### Controlling the maximum zone-centre vibration frequency of AlAgS2 (P3m1) with the share of Al replaced by Ga

The task is to find the share of Al replaced by Ga that gives AlAgS2 (P3m1) a maximum zone-centre vibration frequency of 416.6 cm⁻¹ within 4.0 cm⁻¹. Each run is an r2SCAN calculation in the unnamed code. Only 0, 33.3, 66.7 and 100 % are available as settings for the runs.

At 100 %, the first calculation gives 367.1 cm⁻¹.

The opening run was at the limit of the settings and gave too low a value. All other settings are therefore on the same side, and 33.3 % came next. It returned 416.0 cm⁻¹.

That is within the tolerance, so the search stops here.